Which biaxial strain in the (0001) plane gives SiC (R3m) the band gap we want?

The task is to find the biaxial strain in the (0001) plane at which SiC (R3m) has a band gap of 2.84 eV, within 0.01 eV. I use LAK in VASP for the calculations. The crystal structures come from an earlier relaxation with r2SCAN. You can choose among 0, +1, +2 and +3 %, since these are the settings at which runs can be done.

At +2 %, the first result is 2.74 eV. The result falls short of the target, and a single run gives no direction. I therefore try +3 %, which yields 2.65 eV.

Drawing a straight line through the last two results, I expect the target near +0.9 %. I run the closest available setting, +1 %, and get 2.81 eV. Still not far enough, although the direction is right. The run at 0 % gives 2.84 eV. The result lies within the tolerance, so I am done after four runs.

For reference, I collect every run from the steps above in the following table, in the order in which they were made.

| strain (%) | band gap (eV) |
|---|---|
| 2 | 2.74 |
| 3 | 2.65 |
| 1 | 2.81 |
| 0 | 2.84 |